Which strain along [11-20] under uniaxial stress gives AlCo3 (P-3m1) a volume per atom of 11.561 Å³, within 0.008 Å³, is determined here by calculations with MACE-MPA-0 in MACE. Runs could be performed at -3, -2, -1 and 0 % and at no other settings.

The first run, at 0 %, gives 11.663 Å³. Here the value was too high, and stretching a crystal usually gives it more volume. The next setting chosen on that basis was −1 %, giving 11.613 Å³.

On a straight line through the two latest results, the target falls at about −2.0 %, and the run at −2 %, the nearest available setting, gives 11.559 Å³. The result falls within the tolerance, which concluded the search.